## Steering the mean nearest-neighbour distance of YAlO3 (R32) with the pressure

This search looks for the pressure that gives YAlO3 (R32) a mean nearest-neighbour distance of 1.979 Å, within 0.001 Å. Each run is a calculation with PBEsol in VASP. The calculations could be run only at 0, 2, 4, 6 and 8 GPa.

At 0 GPa, the first calculation yields 2.007 Å. The result is too high. Basic physics says that pressure usually brings the atoms closer together. This makes 4 GPa the sensible next setting. It returns 1.992 Å. A linear estimate from the last two runs puts the target near 7.5 GPa. We run at 8 GPa, the nearest setting. The result is 1.978 Å. The value falls within the tolerance. With three runs, the search is complete.